I want to find, among 9 crystals of space group Cmc2_1, one with a minimum direct gap of 1.21 eV, within 0.20 eV. I compute the candidates one after another with HSE06 in the unnamed code. For each candidate the volume per atom is available from earlier calculations and is listed here.

| candidate | volume per atom (Å³) |
|---|---|
| YTaO4 | 13.2 |
| Ag2SiTe3 | 30.6 |
| Ge2N2O | 13.9 |
| LaTaO4 | 13.7 |
| Cu2GeSe2S | 20.7 |
| Ge2As2O | 22.0 |
| Cu2SiS3 | 17.9 |
| Mg2ZnSe2S | 24.0 |
| Ag2SnTe2Se | 31.9 |

Among crystals of space group Cmc2_1, a larger volume per atom has mostly gone with a smaller minimum direct gap in earlier results. I let this guide my choice.

The first candidate is Ge2N2O, which gives 4.53 eV.

The value is above the target. I move to Mg2ZnSe2S, whose volume per atom is larger (24.0 Å³), and obtain 3.49 eV.

Since the result exceeds the target, I choose Ag2SnTe2Se, with a larger volume per atom of 31.9 Å³. It yields 0.61 eV.

A straight line through the last two results puts the target at a volume per atom of about 30.3 Å³. Among the remaining candidates, Ag2SiTe3 comes nearest (30.6 Å³). It gives 1.36 eV.

This crystal is the one I was looking for, so the search ends here.